Screening crystals of four elements for a target effective hole mass

Goal: find one of 11 crystals of four elements with an effective hole mass of 2.23 mₑ, within 0.06 mₑ. Candidates are calculated one by one with PBEsol in VASP. The following table gives the known band gap of the candidates. All values are from earlier calculations.

| candidate | structure | band gap (eV) |
|---|---|---|
| HgPb2Te2Se | P3m1 | 0.5 |
| BaZrGa2O6 | R32 | 2.6 |
| NaCdBO3 | C2/c | 2.0 |
| Zn2Pb3Se2S3 | R3m | 0.7 |
| Zr2SiGeO8 | P3 | 4.7 |
| Y2TaNbO8 | C2 | 3.6 |
| LaNbSn2O6 | R-3 | 2.0 |
| MgZr2PbS6 | Pmm2 | 1.4 |
| AlB2PN2 | I-4m2 | 0.8 |
| Zr4Co4BiSb3 | P-43m | 1.0 |
| Si2GeSnO8 | Pm | 2.3 |

Earlier results for crystals of four elements show that those with a larger band gap mostly have a larger effective hole mass. This guides the choice. First we calculate Y2TaNbO8. The effective hole mass is 1.81 mₑ. Below the target, so we move to a larger band gap. Zr2SiGeO8 has 4.7 eV and gives 2.20 mₑ. Zr2SiGeO8 meets the target of 2.23 mₑ, with 2.20 mₑ. The search took two runs.